Goal: an effective hole mass of 0.145 mₑ ± 0.010 mₑ among 9 crystals that contain aluminium. Candidates are calculated one by one (PBEsol+D3(BJ), GPAW 26.7.0). The geometries come from an earlier relaxation with r2SCAN. The table lists the band gap of every candidate, as known from earlier calculations.

```
candidate,band gap (eV)
AlInAs2 (Cm),0.55
Al2Ga6AsP7 (P3m1),1.21
AlGa5N6 (R3),2.33
AlInCu2Te4 (I-4),0.46
Al3In3AsP5 (Cm),1.42
Al4GaP5 (Imm2),1.46
Al2SeS2 (Imm2),1.13
Al6SbAsP4 (C222),1.07
Al6SbAs4P (C222),1.08
```

Earlier results for crystals that contain aluminium show that those with a larger band gap mostly have a larger effective hole mass. This guides the choice.

First: Al2SeS2, giving 0.790 mₑ. The result is too high. AlInCu2Te4, with the smaller band gap of 0.46 eV, follows and gives 0.143 mₑ. So this crystal is the one sought.